# Finding the biaxial strain in the (001) plane that gives Pt3SiGe (Cmcm) the wanted mean nearest-neighbour distance

For Pt3SiGe (Cmcm), the biaxial strain in the (001) plane is varied until the mean nearest-neighbour distance is 2.53 Å within 0.01 Å. Each run is an r2SCAN calculation in VASP 6.6.1. Runs are possible only at -3, -2, -1 and 0 %.

The first run, at 0 %, gives 2.55 Å. Stretching a crystal usually moves its atoms apart. With the current value too high, that points to −1 %, which gives 2.53 Å. Close enough to 2.53 Å, and the search stops here.